Target: a band gap of 1.062 eV, within 0.100 eV, among 16 crystals of three elements. Each candidate is calculated in turn using PBEsol+D3 in SIESTA 5.4.2. Structures come from an earlier relaxation with r2SCAN. Listed below is the mean atomic mass of each candidate, known beforehand.

| candidate | mean atomic mass (u) |
|---|---|
| MgZn3O4 (Amm2) | 35.6 |
| Mg2Cd3Te5 (R3m) | 102.4 |
| K2SnCl6 (Fm-3m) | 45.5 |
| Zn2SeS (R3m) | 60.4 |
| Zn2SeS (P3m1) | 60.4 |
| SiCO4 (I4_1md) | 17.3 |
| Cd5Te4Se (I-4m2) | 115.1 |
| Ga2GeS (I-42d) | 61.0 |
| GaIn2Sb3 (P3m1) | 110.8 |
| SrSnO3 (P6_3mc) | 50.9 |
| Cd2TeSe (P3m1) | 107.8 |
| MgZn3O4 (Pm) | 35.6 |
| AlInO3 (R3c) | 38.0 |
| K2SnBr6 (Fm-3m) | 75.1 |
| GaCuS2 (I-42d) | 49.3 |
| GaIn2As3 (P3m1) | 87.4 |

For crystals of three elements, earlier data link a higher mean atomic mass to a smaller band gap in most cases, and this steers the selection.

The search starts with MgZn3O4 (Amm2), which gives 1.401 eV.

Above target. Next is K2SnCl6, whose mean atomic mass is higher, at 45.5 u. It returns 2.290 eV.

Against the rule of thumb, K2SnCl6 lands further from the target. The mean atomic mass alone does not decide the outcome, and the search goes on. As the value is above the target, K2SnBr6 is chosen next for its higher mean atomic mass of 75.1 u. It yields 1.082 eV.

Close enough to 1.062 eV, so this crystal is the one looked for.